## Searching crystals that contain copper for a target mean nearest-neighbour distance

We calculate the mean nearest-neighbour distance of 10 crystals that contain copper with optB88-vdW in CP2K, one candidate at a time, until one comes within 0.030 Å of 2.309 Å. The table below lists the mean atomic mass of each candidate, which is already known.

| candidate | structure | mean atomic mass (u) |
|---|---|---|
| HfZnCu2S4 | I-42m | 62.4 |
| CuSbTe2 | R3m | 110.1 |
| Ga5CuSe8 | F-43m | 74.6 |
| GaCuTe2 | I-42d | 97.1 |
| GaCuS2 | I-42d | 49.3 |
| ZnCu2PbS4 | I-42m | 66.0 |
| YCuO2 | R-3m | 46.1 |
| CuScO2 | R-3m | 35.1 |
| GaCuSe2 | I-42d | 72.8 |
| NaCuO2 | C2/m | 29.6 |

The search draws on a trend seen in earlier results for crystals that contain copper: a higher mean atomic mass mostly comes with a larger mean nearest-neighbour distance.

Our first calculation is for ZnCu2PbS4, with a result of 2.378 Å.

Too high, so we pick a candidate with a lower mean atomic mass. HfZnCu2S4 has 62.4 u and gives 2.348 Å.

We need to come down, so we try YCuO2, whose mean atomic mass of 46.1 u is lower. The calculation gives 1.956 Å.

Below target. Going to a higher mean atomic mass, we calculate GaCuS2 (49.3 u) and get 2.325 Å.

That matches 2.309 Å within the tolerance, so this crystal is the one, found after four runs.